A search over biaxial strain in the (0001) plane for the wanted density of BaTiO3 (R3m)

Here is the question. At which biaxial strain in the (0001) plane does the density of BaTiO3 (R3m) reach 6.098 g/cm³, within 0.020 g/cm³? We answer it with PBEsol calculations in Quantum ESPRESSO. There are runs at -1, 0, +1 and +2 %. Those are the only settings we can use.

Start with 0 %. The value comes out at 6.052 g/cm³. The value came out too low. What we know is that stretching a crystal usually lowers its density. So −1 % is the sensible next step. It gives 6.154 g/cm³. We have bracketed 6.098 g/cm³ between −1 % and 0 %. There is no setting between these two. Neither result is close enough. The best we have is 0 %, at 6.052 g/cm³. Interpolating linearly, the target would sit at about −0.5 %.